At which biaxial strain in the (0001) plane does the mean nearest-neighbour distance of Ta3Nb2VN6 (P3) come to 2.0534 Å, within 0.0020 Å? I settle this with r2SCAN calculations in the unnamed plane-wave code. My calculations are restricted to the settings -1.2, 0, +1.2 and +2.4 %, so I cannot evaluate any value in between.

I begin with a run at 0 % and obtain 2.0679 Å.

The result so far is too high. Since stretching a crystal usually moves its atoms apart, I move to −1.2 %, which gives 2.0538 Å. The result lies within the tolerance. I end the search after two runs.